The question is which of 17 crystals that contain tin has a minimum direct gap of 2.69 eV within 0.10 eV. To answer it, we calculate the minimum direct gap with rSCAN in VASP 6.6.1, taking the candidates one by one. The geometries entering these calculations come from a prior relaxation with r2SCAN. The table below lists the mean atomic mass of every candidate, which is known in advance.

\begin{tabular}{lr}
\hline
candidate & mean atomic mass (u) \\
\hline
HfSiSn2O8 (Pmmm) & 48 \\
GeSnO4 (C2) & 43 \\
Si14GeSn (P-4m2) & 37 \\
ZnSi2SnO6 (C2/c) & 34 \\
Sr2TiSnO6 (P4/mmm) & 44 \\
SnO2 (fluorite) & 50 \\
GeSn4PbTe6 (C2/m) & 127 \\
Sn4TeSe2S5 (Cm) & 77 \\
SrSnO3 (I4/mcm) & 51 \\
SnO2 (rutile) & 50 \\
SnO2 (P6\_222) & 50 \\
InAgSn2O6 (I-42m) & 56 \\
ZnSn2O3 (Cmm2) & 58 \\
ZnSn2Pb3S6 (P4mm) & 93 \\
SnPb4Te5 (R-3m) & 159 \\
TiSnS4 (I-4) & 49 \\
ZnSn2O3 (C2/m) & 58 \\
\hline
\end{tabular}

Our choice is guided by earlier results for crystals that contain tin, in which a higher mean atomic mass mostly went along with a smaller minimum direct gap.

Beginning with HfSiSn2O8, we find a minimum direct gap of 2.29 eV. As the last result is too low, we pick ZnSi2SnO6, whose mean atomic mass of 34 u is lower, and find 3.66 eV. If we draw a straight line through the last two results, the target falls at a mean atomic mass of roughly 44 u. The closest remaining candidate is Sr2TiSnO6, at 44 u, which yields 2.70 eV. Since this is within the tolerance of the target, this crystal is the one we were looking for.